From 8 crystals of two elements, a crystal is to be identified whose refractive index is 2.147, within 0.020. The refractive index is obtained one candidate at a time from PW91 calculations in VASP 6.6.1.

Earlier calculations give the following values of minimum direct gap for the candidates.

```
candidate    structure  minimum direct gap (eV)
CaCl2             Pnnm                    5.372
AlN           wurtzite                    4.097
GaN        zinc blende                    1.560
GaN           wurtzite                    1.727
BN            wurtzite                    8.261
AlN        zinc blende                    4.041
GaP        zinc blende                    1.566
SiC        zinc blende                    4.556
```

Among crystals of two elements, the refractive index has in earlier results mostly fallen as the minimum direct gap rises, and the search is guided accordingly. The first crystal calculated is CaCl2, with a result of 1.659. As the value falls short of the target, the next candidate should have a smaller minimum direct gap. This is AlN (wurtzite), at 4.097 eV, which gives 2.124. The last two results, joined by a straight line, point to a minimum direct gap of about 4.034 eV. The nearest candidate left is AlN (zinc blende) (4.041 eV), which gives 2.141. This lies within the tolerance, and the crystal is accordingly the one sought.